# Adjusting strain along [110] under uniaxial stress to reach a target uniaxial stress in ZnPtTeSe (P4/mmm)

Target for this search: a uniaxial stress of 2.9 GPa for ZnPtTeSe (P4/mmm), within 0.4 GPa, set by choosing the strain along [110] under uniaxial stress. The runs are done with r2SCAN in VASP 6.6.1. At present, the calculations can be carried out at -2.4, -1.2, +1.2 and +2.4 % only.

Starting at -2.4 %, the calculation gives -5.3 GPa. The value so far is too low. Because more stretching needs more tensile stress, the next run uses -1.2 %, which gives -2.5 GPa.

Next, +1.2 % is chosen as the setting nearest to +1.1 %, where a straight line through the last two runs meets the target. It gives 2.0 GPa. That step went the right way but not far enough, so the next run is at +2.4 %. It gives 3.9 GPa. The search ends without a setting that meets the tolerance. Results for the neighbouring settings +1.2 % and +2.4 % bracket 2.9 GPa, yet both miss it. Closest is +1.2 %, with 2.0 GPa, and linear interpolation places the target near +1.8 %.